Biaxial strain in the (0001) plane needed to reach a target strain normal to the plane in LiOsO3 (R-3c)

The task is to find the biaxial strain in the (0001) plane at which LiOsO3 (R-3c) has a strain normal to the plane of 0.90 %, to within 0.20 %. The calculations use PBE in Quantum ESPRESSO 7.5. The data set covers the settings -1.5, -0.75, +0.75 and +1.5 % and no others.

The search starts at +0.75 %, and the value there is -0.85 %. The value so far is too low. Since a crystal that is stretched in a plane usually gets thinner across it, the next setting to try is -0.75 %, which gives 0.88 %. This is close enough to 0.90 % to stop, after two runs in total.